# Matching a wanted Young's modulus within crystals that contain germanium

Question: which of 10 crystals that contain germanium has a Young's modulus of 123 GPa, within 4 GPa? The Young's modulus is calculated one candidate at a time with SevenNet-0 in SevenNet.

Earlier calculations give the volume per atom of each candidate:

```
candidate            volume per atom (Å³)
Si8Ge5C (R3m)                       19.96
Ti2Pt2SiGe (Pmn2_1)                 15.50
LaNbGe3 (P6_3/mmc)                  21.04
Ge3Sn2Pb3 (Pm)                      34.66
NiSiGe (P4/nmm)                     14.64
Ni3PtSiGe3 (Pm)                     14.08
Ge6TeSe5 (Cm)                       25.27
Ni6Si2Ge (P-62m)                    11.50
Ti3Co2NiGe3 (Amm2)                  13.83
MgZnGeO4 (Imma)                     10.58
```

Among crystals that contain germanium, a larger volume per atom has mostly gone with a lower Young's modulus in earlier results. The search uses this to pick candidates.

1. First candidate: Ti2Pt2SiGe, Young's modulus 59 GPa.
2. Below target. Next is MgZnGeO4, with a smaller volume per atom of 10.58 Å³: 193 GPa.
3. A straight line through the last two results puts the target at a volume per atom of about 13.15 Å³. Nearest remaining: Ti3Co2NiGe3 (13.83 Å³), which gives 126 GPa.

This crystal meets the target within the tolerance. The search stops here.